**Which of the crystals of space group Pm has the wanted maximum zone-centre phonon frequency without LO shift**

The task is to find, among 14 crystals of space group Pm, a crystal with a maximum zone-centre phonon frequency without LO shift of 330 cm⁻¹, to within 20 cm⁻¹. Each candidate is calculated separately with PET-MAD-S 1.6 in UPET.

Previous calculations provide the mean nearest-neighbour distance of each candidate. The table lists them.

```
candidate   mean nearest-neighbour distance (Å)
TiTaSi2                                  2.5778
Hf3Pt4Si                                 2.5771
Si11Sn5                                  2.4413
ZrHfPdSi                                 2.6504
Pt4SiSn3                                 2.5811
In8Sb3As5                                2.6752
Ga3In3Sb5P                               2.6256
HfTa3Si4                                 2.4886
TaNbP2O10                                1.6525
CuAg5Sb2                                 2.8937
Ti3NbSi4                                 2.4744
Ga2Tl2SeS3                               2.4784
ScAlGa2N4                                1.9274
K2GeSnBr6                                2.7447
```

Earlier results for crystals of space group Pm suggest a rule. Those with a larger mean nearest-neighbour distance mostly show a lower maximum zone-centre phonon frequency without LO shift, and this steers the choice. We start with TiTaSi2 and obtain a maximum zone-centre phonon frequency without LO shift of 419 cm⁻¹. The value is too high. In8Sb3As5, with a larger mean nearest-neighbour distance of 2.6752 Å, comes next and gives 214 cm⁻¹. Drawing a straight line through the last two results gives a mean nearest-neighbour distance of about 2.6201 Å for the target. Next, then, is Ga3In3Sb5P (2.6256 Å), with 300 cm⁻¹. We need a higher value and therefore a smaller mean nearest-neighbour distance. The next candidate, Pt4SiSn3 (2.5811 Å), yields 321 cm⁻¹. This crystal meets the target of 330 cm⁻¹, and the search stops here.